The formation energy of crystals of four elements and the search for a match

Among 10 crystals of four elements, we seek one whose formation energy is −2.6078 eV/atom, within 0.1000 eV/atom. Calculations with PBE in SIESTA 5.4.2 check the candidates one at a time. The mean nearest-neighbour distance of every candidate is already known from earlier calculations. Here they are.

| candidate | mean nearest-neighbour distance (Å) |
|---|---|
| Ba2Au3Bi3O8 (R32) | 2.347 |
| NbMoSiC (P3m1) | 2.313 |
| BaIn2SbP (P6_3mc) | 2.910 |
| Cs2NaAgF6 (I4/mmm) | 2.354 |
| Zr2SiGeO8 (Cmmm) | 1.902 |
| NaMgVO4 (Cmcm) | 1.845 |
| Sc2AlInN4 (R-3m) | 2.215 |
| YVCoAu (Amm2) | 2.492 |
| TiHgSbN (P3m1) | 2.192 |
| Ti2CrNiO6 (R3) | 1.933 |

The choice follows a trend seen in earlier results for crystals of four elements. In these crystals, the formation energy mostly rises with the mean nearest-neighbour distance. A larger mean nearest-neighbour distance usually means a higher formation energy.

For TiHgSbN, the first candidate, the formation energy is 0.0166 eV/atom. To bring the value down, we need a smaller mean nearest-neighbour distance. NaMgVO4 has 1.845 Å and gives −2.5926 eV/atom. So the search has found its crystal. It took two runs.